## A search of crystals of space group Fm-3m that contain cadmium for a given density

Which of 10 crystals of space group Fm-3m that contain cadmium reaches a density of 12.39 g/cm³, within 0.20 g/cm³? Candidates are calculated one after another with PBE in VASP.

The candidates, with their known mean atomic mass:

| candidate | mean atomic mass (u) |
|---|---|
| CdTeF6 | 44 |
| Zn2CdH6 | 28 |
| Cd8H | 100 |
| Hf3Cd | 162 |
| In3Cd | 114 |
| Cd3Fe | 98 |
| CdTe3 | 124 |
| CdS3 | 52 |
| Cd7W | 121 |
| Rb2ScCdC6N6 | 30 |

For crystals of space group Fm-3m that contain cadmium, earlier results link a higher mean atomic mass to a higher density in most cases. This trend guides which candidate comes next.

In3Cd is calculated first and gives 7.01 g/cm³. To raise the value, Hf3Cd (mean atomic mass 162 u, so higher) is tried: 12.52 g/cm³. The result lies within the tolerance, so the search stops at this crystal.